The task is to pick out, from 12 crystals that contain hafnium, a crystal whose formation energy is -1.441 eV/atom within 0.050 eV/atom. Candidates are run one after another with r2SCAN+SOC in the unnamed plane-wave code. From previous calculations, the volume per atom of each candidate is as follows.

| candidate | structure | volume per atom (Å³) |
|---|---|---|
| Hf2GaC | P6_3/mmc | 16.150 |
| HfAu7Pt | Imm2 | 17.441 |
| Hf2NbN | Cmmm | 16.387 |
| Hf2TiN | Cmmm | 16.357 |
| ZrHf2C3 | I4/mmm | 12.663 |
| ZrHfMoN3 | P3m1 | 11.368 |
| HfIn3N4 | Pm-3m | 12.756 |
| HfZn3Al3 | R-3m | 17.852 |
| ZrHfN2 | R-3m | 11.825 |
| Hf3Ta5N8 | Amm2 | 10.921 |
| HfC | rock salt | 12.459 |
| Hf2TiC3 | I4/mmm | 11.762 |

Within crystals that contain hafnium, earlier results suggest that a larger volume per atom mostly means a higher formation energy. Candidates picked with that in mind. Started with ZrHf2C3. Its formation energy comes out at -1.113 eV/atom. That is above the target. Moved to a smaller volume per atom with Hf3Ta5N8, at 10.921 Å³. Result: -1.435 eV/atom. This is the crystal sought (target -1.441 eV/atom). Search stopped after two runs.